The task is to find which of 13 crystals of two elements has a longitudinal speed of sound of 6.6 km/s, within 0.2 km/s. The longitudinal speed of sound is calculated for one candidate at a time with PET-OMAD-S in UPET 0.3.1. For all candidates the mean atomic mass is available in advance:

| candidate | structure | mean atomic mass (u) |
|---|---|---|
| PtRh3 | Cu3Au type | 126 |
| PdSn2 | fluorite | 115 |
| ScH2 | fluorite | 16 |
| AlAs | wurtzite | 51 |
| HgPd5 | P3m1 | 122 |
| Ga13Ge2 | R-3m | 70 |
| Ga2O3 | C2/m | 37 |
| SiSe2 | P4_12_12 | 62 |
| Si5Sn3 | Pmm2 | 62 |
| CdPt3 | Cu3Au type | 174 |
| MgCu3 | R-3m | 54 |
| Ti6C5 | C2/m | 32 |
| RuSb2 | Pnnm | 115 |

Among crystals of two elements, a higher mean atomic mass has mostly been found together with a lower longitudinal speed of sound in earlier results. This trend is used to select candidates.

The first candidate is Ga13Ge2. Its longitudinal speed of sound comes out as 3.7 km/s. Below target. Next is ScH2, with a lower mean atomic mass (16 u). Result: 7.7 km/s. Fitting a straight line to the last two points, the target corresponds to a mean atomic mass near 31 u. Ti6C5, at 32 u, is the nearest candidate left and yields 9.0 km/s. The result for Ti6C5 moved away from the target, contrary to the rule of thumb, so the mean atomic mass is not the only factor. The search continues. Since the value is above the target, SiSe2 is chosen next for its higher mean atomic mass of 62 u. It yields 3.1 km/s. Too low. Moving to a lower mean atomic mass, the next run is AlAs (mean atomic mass 51 u), with a result of 5.6 km/s. Since the value is below the target, Ga2O3 is chosen next for its lower mean atomic mass of 37 u. It yields 6.7 km/s. The crystal therefore matches the target, and no further candidates are needed.